Finding the share of Sr replaced by Ca that gives SrO (rock salt) a chosen mean nearest-neighbour distance

This search asks which share of Sr replaced by Ca gives SrO (rock salt) a mean nearest-neighbour distance of 2.56 Å, with a tolerance of 0.01 Å. The answer comes from a series of calculations with TPSS in VASP 6.6.1. Only 0, 25, 50, 75 and 100 % are available as settings for the runs, and any answer must be chosen from among them.

To get started, we calculate at 0 % and obtain 2.59 Å. Since the first run sat at the edge of the available settings and its value was too high, all remaining candidates lie on one side. Of these, 25 % comes next, and it gives 2.55 Å. That result is close enough to the target, 2.56 Å, and the search ends after two runs.